## Tuning the electron mean free path at 300 K of TaC (rock salt) by biaxial strain in the (001) plane

This memo records a search for the biaxial strain in the (001) plane at which TaC (rock salt) reaches an electron mean free path at 300 K of 4.4 nm, give or take 0.1 nm. All runs use PBEsol in the unnamed plane-wave code. The settings open to me are -0.8, 0, +0.8 and +1.6 %. Nothing in between can be run.

At +1.6 % the result is 4.0 nm. I began at one end of the available settings. The value was too low, so the only settings left to try were on one side, and I continued with 0 %. It gave 4.8 nm. The straight line through the last two results meets the target at about +0.80 %. At +0.8 %, the closest setting, the result is 4.4 nm. That is within tolerance, so I stopped there.